**Locating a wanted formation energy among crystals that contain indium**

We look for the crystal among 15 crystals that contain indium whose formation energy is -0.9248 eV/atom, within 0.0500 eV/atom, and calculate the formation energy of one candidate at a time with PBE in the unnamed plane-wave code.

Previous calculations fix the mean nearest-neighbour distance of every candidate. The table below gathers these results.

| candidate | structure | mean nearest-neighbour distance (Å) |
|---|---|---|
| Ca3In2 | P4/mbm | 3.2707 |
| AlIn3As2P2 | Amm2 | 2.5249 |
| LiInO | C2/m | 2.0318 |
| ScInO3 | R-3c | 2.0720 |
| GaInAs2 | R3m | 2.5375 |
| GaInS3 | R-3 | 2.4720 |
| AlInHgTe2Se2 | C2 | 2.5805 |
| InCu | P4/mmm | 2.8669 |
| In2Ag3 | R-3m | 2.8703 |
| GaInSbAs | I2_12_12_1 | 2.6141 |
| AlGa4In3As8 | Pm | 2.5165 |
| La2Ga5In5Pt | I-4m2 | 2.8089 |
| Ga4InP5 | R3m | 2.3969 |
| Sc5In2N7 | C2/m | 2.2376 |
| In2Ag3BiO6 | C2/m | 2.1404 |

For crystals that contain indium, earlier results link a larger mean nearest-neighbour distance to a higher formation energy in most cases, and the search relies on this link. We begin with GaInAs2 and obtain -0.2676 eV/atom. To bring the result down, the next candidate is In2Ag3BiO6, whose mean nearest-neighbour distance of 2.1404 Å is smaller. It gives -0.9388 eV/atom. This meets the target of -0.9248 eV/atom, so this crystal is the one sought.